**Finding a target density among crystals of space group P-3m1 that contain carbon**

Among 13 crystals of space group P-3m1 that contain carbon, we want one whose density is 5.8 g/cm³, within 0.3 g/cm³. The density comes from PBEsol calculations in GPAW, one crystal at a time.

The mean atomic mass of each candidate is already known. It is listed below.

```
candidate	mean atomic mass (u)
Nb4BTe2C	81
NbSiC2	36
ZrTa5C6	89
Cs4CuRhC4	75
TiAlMoC	46
SiC	20
Hf2VC3	74
Ta2VC3	75
ZrNb2C3	52
Sc3C2Cl	32
Ge2C	52
Zr3Hf3Al6C10	50
Ti3CN2	31
```

Earlier results for crystals of space group P-3m1 that contain carbon show a pattern. Those with a higher mean atomic mass mostly have a higher density. This guides our choice. Candidate 1 is Ta2VC3. We get a density of 12.1 g/cm³. Too high. We move to a lower mean atomic mass and choose Sc3C2Cl, whose mean atomic mass is 32 u. The result is 3.7 g/cm³. A linear estimate from the last two results gives a mean atomic mass of about 43 u. Among the crystals left, TiAlMoC is nearest, at 46 u. It gives 5.7 g/cm³. This is the crystal we were looking for.